A search over biaxial strain in the (100) plane for a target volume per atom in TiPt3Se8 (C2/m)

At which biaxial strain in the (100) plane does TiPt3Se8 (C2/m) reach a volume per atom of 21.27 Å³, within 0.02 Å³? We determine this by rev-vdW-DF2 calculations with VASP 6.6.1. No settings other than -2.4, -1.2, 0, +1.2 and +2.4 % can be used for a run.

The starting point is -1.2 %, with a result of 21.15 Å³. Known from physics: stretching a crystal usually gives it more volume. With the current value too low, the search moves to 0 % and obtains 21.26 Å³. This lies within the tolerance around the target of 21.27 Å³, so the search ends after two runs.